MgCd3Te2Se2 (Pm): solving for the share of Te replaced by S that yields a given volume per atom

This search looks for the share of Te replaced by S that brings the volume per atom of MgCd3Te2Se2 (Pm) to 28.879 Å³ within 0.300 Å³, using MACE with MACE-MPA-0+D3(BJ). Calculations are possible at 0, 25, 50, 75 and 100 %, and at no other settings.

Our first setting is 75 %, which gives 27.484 Å³. Since the result falls short and a single run shows no direction, we check 100 % as well. There the value is 26.345 Å³. A straight line through the last two runs reaches the target at about 44 %. The nearest available setting is 50 %, which gives 28.854 Å³. This meets the target within the tolerance. The search took three runs in total.